I want to find, among 14 crystals that contain tin, one with a volume per atom of 21.030 Å³, within 0.500 Å³. I compute the candidates one after another with rev-vdW-DF2 in VASP 6.6.1. For every candidate I already have the mean atomic mass:

```
candidate	mean atomic mass (u)
ZnGe2SnTe5 (P3m1)	107.48
NbSiSnC (Pmm2)	62.93
HfCu2SnO4 (Cm)	61.04
WSn3Te7S (Pm)	122.10
PtSnS4 (P3m1)	73.67
Pt3SnS8 (C2/m)	80.04
CaSn2O3 (P4/nmm)	54.25
Sn3O4 (P2_1/c)	60.02
TaPt2SnSe8 (P2/m)	110.13
ZnGe2Sn3O6 (P4mm)	55.23
GeSnSe4 (P-3m1)	84.54
MgZn2Sn3O6 (P4mm)	50.60
SnS2 (R-3m)	60.94
GeSnSeS (Pmn2_1)	75.59
```

Guide for the search: among crystals that contain tin, earlier results show that a higher mean atomic mass mostly comes with a larger volume per atom.

I begin with NbSiSnC and obtain a volume per atom of 16.962 Å³. Since the result falls short of the target, I choose GeSnSe4, with a higher mean atomic mass of 84.54 u. It yields 24.437 Å³. Linear estimate from the last two results: the target at a mean atomic mass near 74.69 u. The closest remaining candidate is GeSnSeS, with 75.59 u, and it yields 23.973 Å³. Since the result exceeds the target, I choose PtSnS4, with a lower mean atomic mass of 73.67 u. It yields 21.098 Å³. That matches the target of 21.030 Å³ within the tolerance, and I stop after four runs.